Using GPAW with PBEsol, I searched for the share of Cd replaced by Al at which the lattice parameter c of Cd2TeS (P3m1) comes to 7.055 Å, within 0.010 Å. For this check, the available settings are 0, 5.56, 12.5 and 25 %, so the answer has to come from one of those.

The first calculation, at 25 %, gives 6.752 Å.

First run: an extreme setting, and the value is too low. There is nothing further out in that direction, so the search moves the other way. 5.56 % gives 7.089 Å.

Since the target falls between 5.56 % and 25 %, I tried 12.5 % in between and got 7.059 Å.

Good enough. The search ends here, after three runs in total.

For exactly 7.055 Å, interpolation between the runs gives roughly 12.66 %.